Out of 12 crystals of the Cu3Au type that contain gold, one with a lattice parameter a of 3.9711 Å is sought, within 0.0200 Å. Each candidate is calculated in turn with EAM in LAMMPS.

For each candidate, the mean atomic mass is already available:

```
candidate  mean atomic mass (u)
AuPd3                    129.06
Au3Pt                    196.50
Ni3Au                     93.26
Co3Au                     93.44
Al3Au                     69.48
CuAu3                    163.61
MgAu3                    153.80
Fe3Au                     91.13
Au3Pd                    174.33
Au3Pb                    199.53
Cu3Au                     96.90
AgAu3                    174.69
```

Among crystals of the Cu3Au type that contain gold, a higher mean atomic mass mostly goes with a larger lattice parameter a, according to earlier results. The search uses this as a guide.

1. Ni3Au is calculated first. The result is 3.6717 Å.
2. Too low. The search moves to a higher mean atomic mass and takes CuAu3 (163.61 u). Its result is 3.9411 Å.
3. A straight line through the last two results reaches the target at a mean atomic mass near 171.44 u. Next is Au3Pd, closest at 174.33 u, which gives 4.0324 Å.

Given the rule of the search and the results of three runs, the wanted mean atomic mass should be between 163.61 u and 174.33 u. No candidate that has not yet been tried has a value in that span, so the search ends without a match. The best result was 3.9411 Å, for CuAu3.